The goal is a crystal with an ionisation energy of 6.1 eV, within 0.1 eV. The candidates are 14 films that contain selenium. We compute them one after another with r2SCAN in GPAW 26.7.0.

For each candidate, the band gap is known from previous calculations. These values are shown below.

| candidate | crystal structure | film | band gap (eV) |
|---|---|---|---|
| Cd3Te2Se(010) | Imm2 | 13.5 Å | 1.502 |
| Na4SeS(101) | P4/mmm | 3.8 Å | 2.694 |
| Zn2TeSe(11-20) | P3m1 | 8.4 Å | 2.446 |
| Sn3Te2Se(010) | C2/m | 13.1 Å | 0.686 |
| PbSe(110) | rock salt | 8.8 Å | 1.379 |
| MgSe(001) | rock salt | 16.3 Å | 2.575 |
| RbBSe3(001) | P2_1/c | 11.9 Å | 1.883 |
| ZnCdTeSe(11-20) | R3m | 6.4 Å | 1.948 |
| Mg3HgSe2S2(11-20) | P3m1 | 10.4 Å | 2.203 |
| RuSe2(001) | Pa-3 | 6.0 Å | 0.786 |
| ZnSe(10-10) | P6_3mc | 6.9 Å | 2.092 |
| Mg3Se2S(11-20) | P3m1 | 6.2 Å | 3.297 |
| Pb2SeS(100) | Pmn2_1 | 4.3 Å | 1.870 |
| GeSe2O6(010) | P2_1/c | 7.0 Å | 3.802 |

The choice of candidates follows a trend in earlier results for films that contain selenium. There, a larger band gap mostly comes with a higher ionisation energy.

We compute Pb2SeS(100) first and obtain 5.0 eV. This falls short of the target. The next candidate has a larger band gap. We choose Na4SeS(101), with 2.694 eV, which yields 4.1 eV. Na4SeS(101) does not follow the trend. Its result moves away from the target, so the band gap is not the sole guide. The search goes on. Since the value is below the target, we try GeSe2O6(010), with a larger band gap of 3.802 eV. This gives 7.7 eV. A linear estimate from the last two results suggests a band gap near 3.310 eV. The closest remaining candidate is Mg3Se2S(11-20), with 3.297 eV. Its result is 6.1 eV. It matches 6.1 eV within the tolerance. The search ends after four runs.